Using the unnamed code with r2SCAN+D3(BJ), a series of runs for As2H2C9S2Cl2 (P-1) was made to locate the pressure that gives a band gap of 0.890 eV to within 0.006 eV. Only the settings 0, 0.5, 1 and 2 GPa were accessible in the calculations.

Starting at 0 GPa, the calculation yields 0.932 eV.
The first run was made at one end of the available range, and its result was too high. Only settings on one side of it therefore remain, and the next run uses 0.5 GPa, which gives 0.917 eV.
Next, 1 GPa is chosen as the available setting nearest to 1.40 GPa, where a straight line through the last two results meets the target. It gives 0.888 eV.
The result meets the target of 0.890 eV within the tolerance, which ends the search.